We search for the biaxial strain in the (0001) plane at which the in-plane stress of CoCu (P3m1) equals −5.33 GPa within 0.50 GPa, using MEAM in LAMMPS. Runs can only be done at -1.5, -0.75, +0.75 and +1.5 %. Nothing in between is available.

A first run at +1.5 % gives a value of 4.15 GPa. So far the result is too high. It is known that more stretching needs more tensile stress. This points to +0.75 % as the next setting, and it gives 2.19 GPa. A straight line through the two latest runs crosses the target at about −2.13 %. The run at −1.5 %, nearest to this, gives −5.11 GPa. This lies within the tolerance, and the search ends.